### Target minimum direct gap within a set of crystals of three elements

The task is to find, among 14 crystals of three elements, one with a minimum direct gap of 3.7 eV within 0.2 eV. The minimum direct gap is calculated with LDA (VWN) in FLEUR, candidate by candidate. The crystal structures were relaxed beforehand with PBEsol.

For guidance, the table gives the mean atomic mass of every candidate, already known.

| candidate | structure | mean atomic mass (u) |
|---|---|---|
| BaPbF6 | R-3m | 57 |
| Pb7Se3S4 | R-3m | 130 |
| LiGaO2 | R-3m | 27 |
| SrSnO3 | cubic perovskite | 51 |
| Ge4TeSe3 | R3m | 82 |
| Al2SbAs | P-4m2 | 63 |
| MgTiO3 | cubic perovskite | 24 |
| MgZnTe2 | P3m1 | 86 |
| Zr3Si3N8 | R-3m | 34 |
| WMoO6 | Fm-3m | 47 |
| SrIF | P4/nmm | 78 |
| Tl3AsSe3 | R3m | 132 |
| GaInO3 | R-3 | 47 |
| Ca3MgO4 | P4/mmm | 26 |

Among crystals of three elements, a higher mean atomic mass has mostly gone with a smaller minimum direct gap in earlier results, and the choice follows this. WMoO6 comes first and gives 0.2 eV. Below target. The next candidate, Ca3MgO4, has a lower mean atomic mass of 26 u and gives 3.7 eV. The target of 3.7 eV is met, and the search ends with this crystal.